This search goes through 14 zinc-doped crystals, one at a time, until one shows a maximum gap near the Fermi level of 1.9 eV within 0.1 eV. Method: LDA in VASP 6.6.1. Distance to the site's neighbours of each candidate, from earlier calculations:

| candidate | crystal structure | defect | mean distance to neighbours (Å) |
|---|---|---|---|
| Al2AsP | P3m1 | Zn-doped, cell of 36 atoms | 2.4010 |
| ScIn3O6 | R3 | Zn-doped, cell of 40 atoms | 2.1086 |
| Al2InN3 | Cmc2_1 | Zn-doped, cell of 24 atoms | 2.0055 |
| AgAuF4 | I4/mcm | Zn-doped, cell of 24 atoms | 2.1628 |
| GaIn2AsP2 | P3m1 | Zn-doped, cell of 24 atoms | 2.4108 |
| Al2SbAs | R3m | Zn-doped, +1.5% biaxial strain in the (0001) plane, cell of 28 atoms | 2.5358 |
| ScAl5N6 | R3 | Zn-doped, cell of 48 atoms | 2.0049 |
| GaInO3 | P6_3/mmc | Zn-doped, cell of 30 atoms | 2.0850 |
| CdTe | zinc blende | Zn-doped, cell of 32 atoms | 2.6225 |
| AlGa2InO6 | R3 | Zn-doped, cell of 40 atoms | 2.1039 |
| Sc2Al2InN5 | R3m | Zn-doped, cell of 40 atoms | 2.1672 |
| Al2GaP3 | P3m1 | Zn-doped, cell of 24 atoms | 2.3315 |
| CsAlO2 | Fd-3m | Zn-doped, cell of 32 atoms | 1.8983 |
| Al5GaSb6 | P3m1 | Zn-doped, cell of 36 atoms | 2.5907 |

Guide for the choice: in earlier results for zinc-doped crystals, distance to the site's neighbours and maximum gap near the Fermi level mostly move in opposite directions, a larger distance to the site's neighbours with a smaller maximum gap near the Fermi level.

The search begins with Zn-doped GaIn2AsP2, whose maximum gap near the Fermi level is 0.5 eV.

To raise the result, the next crystal has a smaller distance to the site's neighbours: Zn-doped AgAuF4, at 2.1628 Å. Its calculation gives 0.5 eV.

That is below the target, so the next candidate should have a smaller distance to the site's neighbours: Zn-doped CsAlO2, whose distance to the site's neighbours is 1.8983 Å. It gives 4.4 eV.

Linear estimate from the last two results: a distance to the site's neighbours of about 2.0679 Å. Next is Zn-doped GaInO3 (2.0850 Å), the closest left, with 1.7 eV.

Since the value is too low, Zn-doped Al2InN3 is tried next for its smaller distance to the site's neighbours of 2.0055 Å. It gives 1.9 eV.

Close enough to 1.9 eV, so this crystal is the one looked for.